## Screening films that contain niobium for a desired density of states near the Fermi level

Among 15 films that contain niobium, one with a density of states near the Fermi level of 1.021 states/eV per atom within 0.020 states/eV per atom is sought. Candidates are calculated one after the other with PBE using VASP 6.6.1.

Earlier calculations provide the mean nearest-neighbour distance for every candidate. These values are collected below.

| candidate | crystal structure | film | mean nearest-neighbour distance (Å) |
|---|---|---|---|
| TiTaNbC3(010) | Imm2 | 6.7 Å | 2.1471 |
| NbAlCo2(110) | P4/mmm | 4.0 Å | 2.4758 |
| NbC(0001) | P6_3/mmc | 6.7 Å | 2.1197 |
| Nb2Zn3Cd3(111) | – | 9 Å, Cd at the surface | 2.6814 |
| Nb3CN2(001) | Immm | 9.5 Å | 2.1376 |
| TaNbSi4(001) | – | 9 Å, Nb at the surface | 2.5688 |
| NbMoSi4(100) | Cmmm | 6.9 Å | 2.5868 |
| NbVO4(100) | I-4m2 | 7.8 Å | 1.9092 |
| Hf2Nb3C5(001) | – | 11 Å, Hf at the surface | 2.2062 |
| TaNbCN(100) | Imm2 | 4.5 Å | 2.1064 |
| TaNb2W2Mo(010) | – | 9 Å, Ta at the surface | 2.7363 |
| NbNi3(100) | Pmmn | 6.4 Å | 2.5112 |
| NbMo(010) | Cmmm | 11.5 Å | 2.7437 |
| Ta2NbC3(001) | – | 13 Å, Nb at the surface | 2.1867 |
| Nb2CN(11-20) | P3m1 | 4.9 Å | 2.0063 |

As earlier results for films that contain niobium show, those with a larger mean nearest-neighbour distance mostly have a higher density of states near the Fermi level as well, and this relationship informs the order in which candidates are examined.

Starting with TaNbCN(100), the calculated density of states near the Fermi level is 0.750 states/eV per atom. This value is too low, so a crystal with a larger mean nearest-neighbour distance is considered next: NbAlCo2(110), whose mean nearest-neighbour distance is 2.4758 Å. It gives 1.021 states/eV per atom. As this value is within the tolerance of the target, the search is concluded, and this crystal is the one sought.